The aim of this part was to find the pressure at which the density of In5Cl9 (R-3c) reached 4.24 g/cm³, within 0.04 g/cm³. To answer this, calculations were run with PBEsol in VASP. We were able to run the calculations at 0, 1.5, 3 and 6 GPa and at no other settings.

The search began at 0 GPa, with a result of 3.94 g/cm³. At this point the value was too low. From physics, pressure raises the density. Following this, 3 GPa was run next and gave 4.46 g/cm³. A straight line through the last two runs reached the target at about 1.7 GPa. The nearest available setting was 1.5 GPa, which gave 4.26 g/cm³. As this was close enough to 4.24 g/cm³, the search was finished.